## Tuning the mean nearest-neighbour distance of MgCO3 (R-3c) by biaxial strain in the (0001) plane

We run UPET with PET-MAD-S 1.6 at several values of the biaxial strain in the (0001) plane until the mean nearest-neighbour distance of MgCO3 (R-3c) lies within 0.0006 Å of 1.4601 Å. Runs are possible only at 0, +1, +2 and +3 %, and the search therefore stays within this set.

At 0 %, the first calculation yields 1.4475 Å. So far the value is too low. We know that stretching a crystal usually moves its atoms apart. The next run therefore uses +2 % and returns 1.4560 Å.

A linear estimate from the last two runs places the target near +3.0 %. We run at +3 %, the closest setting available, and obtain 1.4603 Å. The value falls within the tolerance. We stop the search.